The question addressed here is at which biaxial strain in the (001) plane the mean nearest-neighbour distance of Al2GaN3 (Cm) reaches 1.903 Å, within 0.001 Å, and calculations with VASP 6.6.1 at the PBE level are used to answer it. Only the settings -1, -0.5, 0, +0.5 and +1 % are accessible to the calculations, which restricts the comparison to these points.

At 0 %, the initial calculation yields 1.913 Å. The result so far was too high, and since stretching a crystal usually moves its atoms apart, the next run used -0.5 %, which gave 1.908 Å. A straight line through the last two runs reaches the target at about -1.00 %, and the nearest available setting, -1 %, gives 1.904 Å. With 1.904 Å at -1 %, the target of 1.903 Å is met after three runs.